### Finding the pressure that gives CaCN2 (R-3m) a target lattice parameter c

The question here is at which pressure the lattice parameter c of CaCN2 (R-3m) reaches 14.7519 Å, within 0.0040 Å, and we answer it with PBEsol calculations in VASP 6.6.1. The settings open to us are 0, 2, 4, 6 and 8 GPa, and no runs are possible in between.

The first run, at 8 GPa, gives 14.7038 Å. Our current value is too low. Physics points the way here: pressure usually shortens the lattice parameters. Following that, we moved to 4 GPa and obtained 14.7302 Å. Drawing a straight line through the last two results puts the target near 0.7 GPa, so we run at 0 GPa, the closest setting available, and get 14.7812 Å. A linear estimate based on the last two runs suggests about 2.3 GPa, so the next run is at 2 GPa, which comes out at 14.7518 Å. With that, the result sits within the tolerance of the target, and the search closes after four runs.